## Finding the biaxial strain in the (0001) plane at which B7P3N4 (R3m) has the wanted volume per atom

The question for B7P3N4 (R3m) is at which biaxial strain in the (0001) plane its volume per atom reaches 8.33 Å³, within 0.02 Å³. We answer it with GFN1-xTB calculations in tblite. We can run the calculation at -1.5, -0.75, 0, +0.75 and +1.5 %, but not at settings between these values.

The search begins at 0 %, with a result of 8.44 Å³. Our current value was too high. Physics helps here: stretching a crystal usually gives it more volume. That fixes the side of the next setting, -1.5 %, and the run there gave 8.23 Å³. A linear estimate from the two most recent runs gives about -0.79 %. The nearest available setting is -0.75 %, which yields 8.33 Å³. The value is within the tolerance, and we stopped the search at this point, after three runs in total.

The runs described so far are summarised below, in the order in which we made them.

```
strain (%)  volume per atom (Å³)
0                           8.44
-1.5                        8.23
-0.75                       8.33
```